At which strain along [0001] under uniaxial stress does the volume per atom of CrAgS2 (R3m) come to 18.615 Å³, within 0.009 Å³? I tried to answer this with PET-OMat-S calculations in UPET. Only the following settings could be computed: -2, -1, 0, +1 and +2 %.

I started at -2 % and got 18.426 Å³.

So far the value was too low. It is well established that stretching a crystal usually gives it more volume, so the next setting to try was 0 %, and it gave 18.514 Å³.

Fitting a straight line to the last two runs points to about +2.3 %. The nearest setting, +2 %, gives 18.615 Å³.

This falls within the tolerance, and I stopped there.